The goal is to find, among 15 crystals that contain oxygen, a crystal whose minimum direct gap is 3.92 eV to within 0.10 eV. The minimum direct gap was computed with SCAN in VASP, candidate by candidate. Here is the formation energy for each candidate, taken from earlier calculations:

```
candidate         structure  formation energy (eV/atom)
HfSnPb2O6             Fm-3m                     -2.2314
Ba2ZrHfO6            P4/mmm                     -3.7290
PbTiO3     cubic perovskite                     -2.5889
Al3InO6                  R3                     -2.9729
LaLuO3                 P3m1                     -3.8412
LaMgAlO4               I4mm                     -2.7839
KAlSiO4                P6_3                     -3.1038
CaTiPb2O6              P4mm                     -2.2176
BaZrO3     cubic perovskite                     -3.6945
KNbO3                  Amm2                     -2.7287
VCuO3                   R-3                     -1.9562
Sr2TiSnO6            P4/mmm                     -3.0134
CsMo2BiO8             P-3m1                     -2.0444
HfO2                 Pca2_1                     -3.9044
CaZrSeO2             P4/mmm                     -2.7924
```

What helps here is that, in earlier results for crystals that contain oxygen, a higher formation energy has mostly come with a smaller minimum direct gap. So the formation energy can guide which one to check.

The first calculation is for VCuO3. It gives 0.74 eV. Since the result is below the target, I picked a crystal with a lower formation energy, BaZrO3 with -3.6945 eV/atom, and got 3.92 eV. This one meets the target of 3.92 eV, so the search ends here after two runs.